The goal is a formation energy of -0.667 eV/atom, within 0.009 eV/atom. The candidates are 10 crystals of space group Pmc2_1 that contain silicon. We calculate them one after the other with LDA, using GPAW. Here is the volume per atom for each candidate, taken from earlier calculations.

| candidate | volume per atom (Å³) |
|---|---|
| NiPtSi2 | 13.09 |
| Ni2SiGe | 12.15 |
| PdPtSi2 | 14.49 |
| PdIrSi2 | 14.11 |
| VPt2Si3 | 13.87 |
| ZrTiSi2 | 15.66 |
| CoNiSiGe | 11.99 |
| NbPt2Si3 | 14.83 |
| NiPdSiGe | 13.51 |
| Pt2MoSi3 | 14.31 |

We use a trend from earlier results. In crystals of space group Pmc2_1 that contain silicon, a larger volume per atom usually comes with a lower formation energy.

The first candidate is Ni2SiGe. The calculation gives -0.483 eV/atom.

Too high. We move to a larger volume per atom and choose VPt2Si3, whose volume per atom is 13.87 Å³. The result is -0.671 eV/atom.

So this crystal is the one we wanted. We stop.